## Target band gap of Sr2ZrSnO6 (I4/m): search over biaxial strain in the (100) plane

The band gap of Sr2ZrSnO6 (I4/m) is to reach 3.88 eV, within 0.01 eV, by choice of the biaxial strain in the (100) plane. Runs use PBEsol in SIESTA. The settings open to calculation are -2.4, -1.6, -0.8 and 0 %, and no others.

First run at 0 %: 3.79 eV. Because the first run, at the end of the range, already came out too low, the search moves to the remaining side and continues with -1.6 %: 3.96 eV. A linear estimate through the last two results gives about -0.85 %. Nearest available is -0.8 %: 3.88 eV. That is close enough to the target, so the search stops here.